Using Quantum ESPRESSO with PBE, we search for the strain along [001] under uniaxial stress at which the minimum direct gap of GaBiO3 (C2/m) equals 1.806 eV within 0.006 eV. Calculations are possible at -0.8, 0, +0.8 and +1.6 %, but not at any setting in between.

Starting at +1.6 %, we obtain 1.897 eV. At the extreme setting the value is too high. With no setting further out to try, the search has to continue on the opposite side, and +0.8 % is the next candidate. Its result is 1.845 eV. From a straight line through the two most recent points, the target lies near +0.20 %. At 0 %, the nearest available setting, the result is 1.807 eV. This result is close enough to the target, so no further runs are needed.